Biaxial strain in the (110) plane as a route to a target maximum zone-centre phonon frequency without LO shift in ThAl2Au2 (P4/nmm)

At which biaxial strain in the (110) plane does the maximum zone-centre phonon frequency without LO shift of ThAl2Au2 (P4/nmm) reach 346.1 cm⁻¹, within 1.0 cm⁻¹? Calculations with PET-OMat-S in UPET answer this. Runs could be performed at -1.5, -0.75, 0, +0.75 and +1.5 % and at no other settings.

To begin with, a run at 0 % gives 332.5 cm⁻¹. The value falls short of the target, and with only one run the direction is unknown. A second run at +1.5 % gives 319.0 cm⁻¹.

The last two runs, joined by a straight line, point to about -1.51 %. The closest available setting, -1.5 %, gives 346.7 cm⁻¹. That result is within the tolerance, and no further runs were needed.